Crystals of space group Imm2 screened for a target Young's modulus

Among 14 crystals of space group Imm2, one with a Young's modulus of 233.2 GPa to within 20.0 GPa was sought. Candidates were calculated one at a time with PBEsol in the unnamed code. Each candidate's formation energy has been obtained in earlier calculations. The values are summarised in the following table.

```
candidate       formation energy (eV/atom)
ZrV2CN2                            −1.0840
Li3Co4Ni2Ge3                       −0.3106
Si2GeSnO8                          −2.1647
Zn2CdHg2Te5                        −0.2790
TiTaSiC3                           −0.2413
TiTaWC3                            −0.5719
AlGa2N3                            −0.8705
AlGa4Bi5                            0.0669
Ti3Al3Co2IrRu3                     −0.8050
Hg3TeSeS                           −0.1656
Zn3Hg2Se5                          −0.4734
Ga2InSb3                           −0.0972
Ga2In3N5                           −0.1915
Cu2GeSe2S                          −0.2597
```

Since, for crystals of space group Imm2, a higher formation energy has mostly been found together with a lower Young's modulus, this trend served as a guide for the choice.

The search opens with AlGa4Bi5, whose Young's modulus comes out at 52.5 GPa.

Since the value falls short, a candidate with a lower formation energy comes next. That is TiTaWC3 (−0.5719 eV/atom), which gives 552.7 GPa.

A linear estimate from the last two results places the target near a formation energy of −0.1639 eV/atom, so Hg3TeSeS, at −0.1656 eV/atom the closest among those left, is calculated next. It yields 37.3 GPa.

From a straight line through the two most recent results, the target corresponds to a formation energy of roughly −0.3200 eV/atom. The nearest remaining candidate, Li3Co4Ni2Ge3 (−0.3106 eV/atom), gives 246.8 GPa.

Because this result lies within the tolerance, this crystal is the one sought, identified after four runs.